# Finding the pressure that gives Pd2Si (P6_3/mmc) the wanted change in volume per atom

At which pressure does the change in volume per atom of Pd2Si (P6_3/mmc) reach -4.96 %, within 0.30 %? I answer this question with PET-OMAD-S calculations in UPET 0.3.1. I can only run the calculation at the following settings: 5, 10, 15 and 20 GPa.

A run at 5 GPa comes first, and it yields -2.57 %. At the extreme setting I started from, the result was too high. With just one direction left open, 15 GPa is next, and it gives -6.66 %.

From the last two runs, a straight line suggests about 10.8 GPa. I take 10 GPa, the nearest available setting, which gives -4.82 %. That meets the tolerance, and the search is complete.